Which of 10 crystals that contain magnesium has a minimum direct gap of 2.141 eV, within 0.100 eV? The minimum direct gap is computed one candidate at a time with PBEsol0 in VASP. Relaxation was done separately, with PBEsol. Each candidate's mean atomic mass is known in advance:

| candidate | structure | mean atomic mass (u) |
|---|---|---|
| Mg3HgTe3Se | R3m | 92 |
| MgGeO3 | R-3 | 29 |
| MgHgSe2 | P-4m2 | 96 |
| MgZn3O4 | P3m1 | 36 |
| NaMgHBr2 | Pmmm | 42 |
| Mg2Zn2SeS3 | P3m1 | 44 |
| Mg2Hg3O5 | Imm2 | 73 |
| MgCuHBr2 | P2/m | 50 |
| Mg2ZnTe3 | I-4m2 | 83 |
| MgSc2SnO6 | P-6m2 | 33 |

Going by past results for crystals that contain magnesium, those with a higher mean atomic mass mostly show a smaller minimum direct gap, and the candidate is chosen accordingly.

1. I started with MgGeO3. Its minimum direct gap comes out as 6.586 eV.
2. Since the value is too high, the next candidate is MgHgSe2, whose mean atomic mass is higher (96 u). Result: 2.104 eV.

This crystal fits, so the search stops.